Target: a band gap of 0.978 eV for Mn3ZnO7 (R-3), with a tolerance of 0.010 eV. We vary the biaxial strain in the (0001) plane and calculate each case with PBEsol in VASP 6.6.1. The settings we can actually compute are -2, -1, 0, +1 and +2 %, and no others.

The first calculation is at 0 %, and it gives 0.896 eV. This is below the target, and one run is not enough to know which way to move. At −1 % the result is 0.843 eV. Fit a straight line to the last two results and the target lands at roughly +1.5 %. At +2 %, the nearest setting, we get 0.980 eV. The result matches 0.978 eV within the tolerance, which ends the search after three runs.